**Identifying, among crystals that contain cobalt, a crystal of given volume per atom**

The aim is to identify, among 9 crystals that contain cobalt, a crystal whose volume per atom is 13.633 Å³ within 0.200 Å³. Candidates are calculated sequentially with PBEsol, using GPAW.

For each candidate, the mean atomic mass is known in advance. The values are as follows.

```
candidate           mean atomic mass (u)
MnCo2Pd (P2_1/m)                   69.81
Co2NiSi6 (I4/mmm)                  38.34
BaFeCoAs2 (I-4m2)                  80.39
CoAg (R-3m)                        83.40
HfVCoSi2 (I-4m2)                   68.91
Ta2CoCuSn2 (P3m1)                 120.30
FeCo3Cu3Mo (P-4m2)                 64.90
CoPdSiGe (Pm)                      66.52
TiCo3C (Pm-3m)                     47.34
```

Within crystals that contain cobalt, earlier results associate a higher mean atomic mass mostly with a larger volume per atom, which guides the choice. Starting with MnCo2Pd, the calculated volume per atom is 11.515 Å³. Since the value falls short of the target, the search moves to a higher mean atomic mass and takes CoAg (83.40 u). Its result is 13.769 Å³. The result agrees with the target of 13.633 Å³ within the tolerance, and this crystal is therefore the one that was sought.